Finding the share of S replaced by Se that gives PtS (rock salt) a chosen mean nearest-neighbour distance

For PtS (rock salt), we look for the share of S replaced by Se that gives a mean nearest-neighbour distance of 2.5778 Å (within 0.0050 Å). Calculations with SevenNet-l3i5 in SevenNet 0.13.0 will tell us. Runs are possible at 0, 25, 50, 75 and 100 %, and at no other setting.

First try: 50 %. This gives 2.5916 Å.

The result lies above the target. One run gives no direction, so we test 100 %. That gives 2.6527 Å.

Wrong direction. The next run is on the other side, at 25 %. There the value is 2.5768 Å.

This is close enough to the target of 2.5778 Å. We stop here.

We can go one step further on paper. Interpolating between runs, 2.5778 Å exactly would come at about 26.7 %.